This section looks for the biaxial strain in the (001) plane at which the mean nearest-neighbour distance of Sr2NbVO6 (P4/mmm) comes to 2.1626 Å (to within 0.0010 Å). The calculations use PET-OMat-S in UPET. Runs are possible at -2.25, -1.5, -0.75 and 0 % and at no other settings.

A first calculation at 0 % yields 2.1694 Å.

As things stand the result is too high. We know that stretching a crystal usually moves its atoms apart, and this points towards -0.75 %. That setting gives 2.1624 Å.

This meets the target. The setting sought is -0.75 %, where the value is 2.1624 Å, and two runs were needed to find it.

To reach 2.1626 Å exactly, interpolation between the runs suggests a setting of about -0.729 %.